Question: which of 10 crystals of space group Imm2 has a Debye temperature of 228 K, within 10 K? The Debye temperature is calculated for one candidate at a time with MACE-MPA-0 in MACE 0.3.16. From earlier calculations, the volume per atom of each candidate is:

| candidate | volume per atom (Å³) |
|---|---|
| GePb3C2 | 22.322 |
| Ti2AlAs | 16.458 |
| HfTa2V2C5 | 10.641 |
| Mg2Zn2CdTe5 | 33.011 |
| Ge3Sn3N8 | 11.851 |
| Cd2MoC2 | 18.664 |
| Pd3Rh5Mo | 14.684 |
| NbNiPt | 14.768 |
| Zn2CdTeS2 | 24.946 |
| ZnCd4Te5 | 35.264 |

For crystals of space group Imm2, earlier results link a larger volume per atom to a lower Debye temperature in most cases. The choice of candidates follows that trend.

Starting with Mg2Zn2CdTe5 gives a Debye temperature of 185 K. Since the result falls short, Zn2CdTeS2 is chosen for its smaller volume per atom of 24.946 Å³. Result: 222 K. Target of 228 K met. This crystal is the one the search was after.